The aim is to find the share of Pb replaced by Mg at which the Debye temperature of PbSe (rock salt) reaches 208.5 K, within 8.0 K. Calculations with PBEsol in VASP 6.6.1 are used to answer this. Calculations are available only at 0, 25, 50, 75 and 100 %, so the question can be answered only for these settings.

The first run, at 50 %, gives 254.2 K. A second run at 75 % serves to find the direction, as the first value is too high. This run yields 301.9 K. The last two runs, joined by a straight line, point to roughly 26 %. Since 25 % is the nearest setting available, it is calculated next and gives 226.1 K. Further along in the same direction, at 0 %, the calculation gives 205.9 K, as the previous step was too short. This lies within the tolerance, and the search ends.

The runs described above are listed below in the order in which they were carried out.

\begin{tabular}{lr}
\hline
share replaced (\%) & elastic Debye temperature (K) \\
\hline
50 & 254.2 \\
75 & 301.9 \\
25 & 226.1 \\
0 & 205.9 \\
\hline
\end{tabular}